## Screening crystals that contain magnesium by maximum zone-centre phonon frequency without LO shift

To find a crystal with a maximum zone-centre phonon frequency without LO shift of 578 cm⁻¹ (within 10 cm⁻¹) among 12 crystals that contain magnesium, I ran PBE calculations in VASP, one candidate after another.

The candidates' bulk moduli, from calculations done earlier, are set out in this table:

```
candidate	bulk modulus (GPa)
MgGeN2 (R3m)	128.9
MgAl (R-3m)	52.9
Mg2ZnCdO4 (Amm2)	104.8
MgZn4Te4Se (Imm2)	43.2
Mg2Cd2TeSe3 (Cm)	41.8
MgZnSn2O6 (R3)	141.4
Mg2Cd2TeSe3 (Pmm2)	41.9
Mg3Te2S (I-4m2)	39.7
MgO (P6_3/mmc)	126.5
Mg3CdO4 (Pm-3m)	143.4
MgSnN2 (I-42d)	120.6
Mg3PN (Pnma)	89.5
```

I chose candidates with one trend in mind: in earlier results for crystals that contain magnesium, those with a higher bulk modulus tend to have a higher maximum zone-centre phonon frequency without LO shift.

1. For Mg2Cd2TeSe3 (Cm), the first candidate, the maximum zone-centre phonon frequency without LO shift came out as 278 cm⁻¹.
2. That is too low, so the next candidate had a higher bulk modulus: Mg2ZnCdO4, at 104.8 GPa. It gave 575 cm⁻¹.

This crystal fits the target, so no further candidates needed checking.